We searched for the strain along [0001] under uniaxial stress that gave TiWN (P3m1) a density of 11.10 g/cm³, within 0.01 g/cm³. The calculations used PBE in VASP. The available settings were -3, -1.5, 0, +1.5 and +3 %. No others could be used.

The search began at 0 %, which gave 11.08 g/cm³.

Stretching a crystal usually lowers its density. The value so far was too low, so this fixed the side to search. We ran -1.5 % and obtained 11.14 g/cm³. -1.5 % and 0 % were neighbouring settings. The target of 11.10 g/cm³ lay between their results. Neither result was within the tolerance. The closer one was 0 %, at 11.08 g/cm³. A straight line between the two results reached the target at about -0.5 %.